## Finding a crystal with a target effective electron mass among crystals that contain gallium

Among 11 crystals that contain gallium, we look for one whose effective electron mass comes to 0.104 mₑ, with a tolerance of 0.007 mₑ. We compute the effective electron mass candidate by candidate, using PBEsol in the unnamed code.

Earlier calculations give the minimum direct gap of each candidate, as listed below.

| candidate | minimum direct gap (eV) |
|---|---|
| Li12Ga4SO11 (Amm2) | 1.8 |
| YGa2InN4 (P3m1) | 0.8 |
| NaGaS2 (I-42d) | 2.6 |
| Ga3InN4 (P3m1) | 0.7 |
| ScGa2In3N6 (Cm) | 0.8 |
| Ga3AlN4 (P3m1) | 2.3 |
| AlGaInN3 (P3m1) | 0.8 |
| Ga2In5P7 (R3m) | 0.6 |
| Al3GaIn2P6 (P3m1) | 1.1 |
| ScAlGa4In2Se12 (P1) | 0.8 |
| GaAlSb2 (Pmn2_1) | 0.4 |

Earlier results for crystals that contain gallium show that those with a larger minimum direct gap mostly have a larger effective electron mass. I use this to guide the choice. We begin the search with ScGa2In3N6. Its effective electron mass comes out as 0.129 mₑ. Because the result is too high, we move to a smaller minimum direct gap and choose Ga2In5P7 (0.6 eV). Its result is 0.066 mₑ. The last two results suggest, by a straight line, a minimum direct gap of about 0.7 eV for the target. Among the candidates left, Ga3InN4 (0.7 eV) is nearest, and its result is 0.109 mₑ. That is close enough to 0.104 mₑ, and the search ends with this crystal.